### Setting the film height of WMoO6 (single layer) by adjustment of biaxial strain in its plane

For WMoO6 (single layer), the biaxial strain in its plane is varied until the calculated film height equals 6.29 Å within 0.01 Å. All runs use PET-MAD-S 1.6 in UPET. Only the following settings can be evaluated: -2, -1, 0, +1 and +2 %.

At +1 %, the initial run gives 6.33 Å.

The value is too high, and one run alone does not indicate the direction of change. A second run at −1 % gives 6.45 Å.

Using a linear estimate from the last two runs, the target lies at about +1.7 %. The nearest available setting, +2 %, gives 6.28 Å.

This meets the tolerance, and the search is complete after three runs.